I wanted the pressure at which Ga2In3As2P3 (R3m) has a lattice parameter c of 50.626 Å, to within 0.050 Å. To find it, I ran SevenNet-0 in SevenNet. The only settings available for runs are 0, 1, 2, 3 and 4 GPa.

I started at 3 GPa, which gives 50.096 Å. The result so far is too low. Since pressure usually shortens the lattice parameters, I moved to 2 GPa, which gives 50.349 Å. Drawing a straight line through the last two results puts the target near 0.9 GPa. So next is 1 GPa, giving 50.629 Å. That is close enough to 50.626 Å, so I ended the search here.